**Determination of the share of C replaced by Ge required for a target volume per atom in SiC (zinc blende)**

The volume per atom of SiC (zinc blende) was calculated with the unnamed code at the r2SCAN level for several values of the share of C replaced by Ge, until a value of 12.54 Å³ was reached within 0.50 Å³. The search is limited to the values 0, 25, 50, 75 and 100 %, at which calculations can be performed.

A value of 10.33 Å³ resulted from the initial run at 0 %.

The first run was performed at an end of the range of settings and fell short of the target. The remaining candidates therefore lay on one side only, and the calculation was repeated with 25 %, giving 12.65 Å³. With this value, the target is reproduced within the tolerance, and the search was terminated.